We want to find the strain along [001] under uniaxial stress at which YAlGaN3 (Cm) has a transverse strain of -0.40 %, with a tolerance of 0.04 %. To do this, we run PBE calculations in Quantum ESPRESSO at several settings. Only a fixed set of settings is available for the runs, namely -1.5, -0.75, +0.75 and +1.5 %.

We begin at +0.75 % and obtain -0.21 %. The result so far is too high. Since a crystal that is stretched in one direction usually shrinks across it, the next setting should lie on the side that corrects this, so we ran +1.5 %, which gave -0.41 %. That is close enough to the target of -0.40 %, and no further runs were needed. In total the search took two runs. An interpolation between the runs suggests that about +1.463 % would give exactly -0.40 %.